At which thickness of a film with (11-20) faces does the surface energy of ZnSiN2 (R3m) reach 1.007 J/m², within 0.006 J/m²? Calculations with PBE in Quantum ESPRESSO 7.5 answer this. The accessible settings are limited to 4.6, 6.1, 7.6 and 9.2 Å.

The first run, at 7.6 Å, gives 0.996 J/m². The result falls short of the target, and one run cannot show the way, so a run at 4.6 Å follows. It yields 1.268 J/m².

With the target between the results at 4.6 Å and 7.6 Å, the next run at 6.1 Å gives 1.010 J/m². This meets the target within the tolerance, and no further runs are needed.